### Finding the biaxial strain in the plane normal to [111] that gives KMgF3 (cubic perovskite) the right band gap

This search looks for the biaxial strain in the plane normal to [111] that brings the band gap of KMgF3 (cubic perovskite) to 6.83 eV, to within 0.01 eV, using PBE in the unnamed code. Runs are available at 0, +0.5, +1, +1.5, +2 and +2.5 % and at no other settings.

The search begins at +1.5 %, where the result is 6.80 eV. Too low, then. With just one result there is no telling which way to turn, so the search tries +0.5 % next and obtains 6.91 eV. Fitting a straight line to the last two points puts the target near +1.23 %. At +1 %, the nearest setting available, the result is 6.85 eV. The search closes without a match. The target of 6.83 eV lies between the results for +1 % and +1.5 %, two adjacent settings, but both miss by more than the tolerance allows. Of the pair, +1 % comes nearest with 6.85 eV. Interpolating linearly between them puts the target at about +1.20 %.